**Picking one of the crystals of space group C2 that contain nitrogen by its band gap**

Our candidates are 11 crystals of space group C2 that contain nitrogen. The goal is a band gap of 0.6 eV, within 0.1 eV. Each calculation uses r2SCAN in GPAW 26.7.0 and covers one crystal. First, the volume per atom of every candidate. Earlier calculations give these values:

| candidate | volume per atom (Å³) |
|---|---|
| Au4Br2N3Cl | 20.03 |
| Zr3Ge3N8 | 12.72 |
| Ge3Sn3N8 | 12.97 |
| AlIn3As2N2 | 19.45 |
| In5As3N2 | 22.32 |
| Mg3Zn3Al4N8 | 11.21 |
| Ga5As3N2 | 17.54 |
| Hf3Ge3N8 | 12.48 |
| Si3Ge3N8 | 10.45 |
| TaNb3N4 | 10.82 |
| ZrHfTi2Nb2N6 | 10.74 |

We can lean on earlier results for crystals of space group C2 that contain nitrogen. In those, crystals with a larger volume per atom mostly had a smaller band gap. The choice follows this trend.

1. The first candidate is AlIn3As2N2. Its band gap comes out as 0.2 eV.
2. Too low. The next candidate should have a smaller volume per atom. We choose Ge3Sn3N8, whose volume per atom is 12.97 Å³, and get 1.0 eV.
3. The linear estimate from the last two results is a volume per atom of about 16.21 Å³. Ga5As3N2, at 17.54 Å³, is the nearest one left. Its result is 0.6 eV.

The search is over after three runs: this crystal is the one we were looking for.